We want to know at which biaxial strain in the (100) plane the mean nearest-neighbour distance of TaW3O8 (Pmmm) reaches 1.968 Å, within 0.002 Å. We answer this with PBE calculations in GPAW. Runs are available at -2.25, -1.5, -0.75 and 0 % and at no other settings.

At 0 %, the starting point, the calculation yields 1.998 Å.
The value obtained so far is too high. Since stretching a crystal usually moves its atoms apart, the next run uses -0.75 %, which gives 1.986 Å.
The change was in the right direction but too small. Going further, to -1.5 %, gives 1.977 Å.
Fitting a straight line through the last two runs, we expect the target near -2.25 %. The closest setting available is -2.25 %, and there the result is 1.968 Å.
The result is close enough to the target of 1.968 Å, and no further runs are needed.